The aim is to find which of 10 films with (100) faces that contain oxygen has a band gap of 4.0 eV, within 0.2 eV. The band gap is calculated for one candidate at a time with PBE in CP2K.

For each candidate, the mean nearest-neighbour distance is already known from earlier calculations and is shown in the table.

```
candidate	crystal structure	film	mean nearest-neighbour distance (Å)
TiO2(100)	rutile	13.9 Å	1.8735
La2BiO2(100)	I4/mmm	4.1 Å	2.5253
Zr3Se2O4(100)	–	7 Å, Se at the surface	2.1831
HfSiO(100)	P4/nmm	6.5 Å	2.2151
LaTi2TaO8(100)	I-4m2	7.1 Å	1.8713
RuWO4(100)	–	10 Å, O at the surface	1.9181
HfSnO4(100)	Cmmm	10.1 Å	2.0356
LaTaO4(100)	I-4m2	6.0 Å	2.0000
YTaO4(100)	I-4m2	4.0 Å	1.9540
HfO2(100)	I4_1/amd	6.0 Å	1.9736
```

For films with (100) faces that contain oxygen, earlier results indicate that the band gap is mostly smaller when the mean nearest-neighbour distance is larger. This rule guided the next choice.

For the first candidate, YTaO4(100), the result is 4.4 eV.

Since the value is too high, the next candidate should have a larger mean nearest-neighbour distance. LaTaO4(100) (2.0000 Å) is chosen and gives 1.8 eV.

A straight line through the last two results puts the target at a mean nearest-neighbour distance of about 1.9611 Å. Of the candidates left, HfO2(100) comes nearest, with 1.9736 Å, and it gives 4.1 eV.

Since the result agrees with 4.0 eV, this crystal is the one that was looked for.